This section seeks the biaxial strain in the (110) plane at which TiO2 (rutile) attains a band gap of 1.808 eV, to within 0.005 eV, using PBE as implemented in CP2K. Calculations are available only at -1.2, 0, +1.2 and +2.4 %, so the answer can be given only in terms of these settings.

A first calculation at +2.4 % gives a value of 1.756 eV.

The opening run used a setting at the limit of the range, and its value turned out to be too low. This left only one side of the range open, so the search moved on to +1.2 %, where the value was 1.806 eV. The result is thus within the tolerance, which concludes the search after two runs.